Locating a target transverse speed of sound among crystals of space group R3 that contain germanium

Calculations with MACE-MPA-0 in MACE, made for one candidate at a time, are to find which of 15 crystals of space group R3 that contain germanium has a transverse speed of sound of 2.81 km/s, within 0.05 km/s.

Previous calculations provide the mean nearest-neighbour distance for all candidates.

```
candidate,mean nearest-neighbour distance (Å)
Ru4Si3Ge,2.4188
Mg2HfGeO6,1.9773
Ir3RuSi3Ge,2.5067
Ni4Si3Ge,2.3728
Pd3RuSi3Ge,2.5073
InCo4Ge3,2.4092
Ni3RuSi3Ge,2.3824
Mg2TiGeS6,2.3835
Zr3Ge3N8,1.9077
Mn3FeGe4,2.3981
InCuGe2O6,1.9472
Pt3RuSi3Ge,2.5104
Ru8Si7Ge,2.4137
Si3Ge3N8,1.7785
MgCdGe2O6,1.9505
```

Previous results for crystals of space group R3 that contain germanium show mean nearest-neighbour distance and transverse speed of sound mostly moving in opposite directions, those with a larger mean nearest-neighbour distance having a lower transverse speed of sound. This guides the selection.

1. First, Zr3Ge3N8 is calculated. Its transverse speed of sound comes out as 2.88 km/s.
2. The value exceeds the target, so the search moves to a larger mean nearest-neighbour distance, taking MgCdGe2O6 (1.9505 Å). Its result is 3.56 km/s.
3. Contrary to the rule of thumb, the result for MgCdGe2O6 moved away from the target. The mean nearest-neighbour distance does not settle the matter, so further candidates follow. To bring the value down, a crystal with a larger mean nearest-neighbour distance is needed. Ni4Si3Ge, with 2.3728 Å, gives 2.81 km/s.

It is thus the crystal that was looked for.